# Search over biaxial strain in the (001) plane for a target minimum direct gap of HfTi3O8 (C222)

At which biaxial strain in the (001) plane does the minimum direct gap of HfTi3O8 (C222) reach 2.321 eV, within 0.007 eV? PBE calculations in Quantum ESPRESSO are used to find out. The calculations start from structures that had already been relaxed with PBEsol. Calculations are available only at -3, -2, -1 and 0 %.

The search begins at 0 %, with a result of 2.334 eV. Since the first run, at the extreme setting, came out too high, the search can only move in one direction. -2 % comes next and gives 2.253 eV. The target sits between the results for -2 % and 0 %. The intermediate setting -1 % gives 2.298 eV. No setting meets the target. Adjacent settings -1 % and 0 % give results on either side of 2.321 eV, neither within the tolerance. With 2.334 eV, 0 % is the closer of the two. A linear estimate between them places the target at about -0.4 %.